# Progress report: biaxial strain in the (10-10) plane and the minimum direct gap of SiGe3O8 (R-3)

For SiGe3O8 (R-3), I want to know at which biaxial strain in the (10-10) plane the minimum direct gap equals 2.605 eV to within 0.030 eV. I run VASP 6.6.1 with r2SCAN at a series of settings to find out. Runs are possible only at -3, -2, -1 and 0 %, so the answer has to come from these settings.

I started at 0 %, which gives 2.423 eV.

First run: extreme setting, value too low. Remaining settings lie on one side. Run at -1 % gives 2.600 eV.

This result lies within the tolerance, and I ended the search at this point.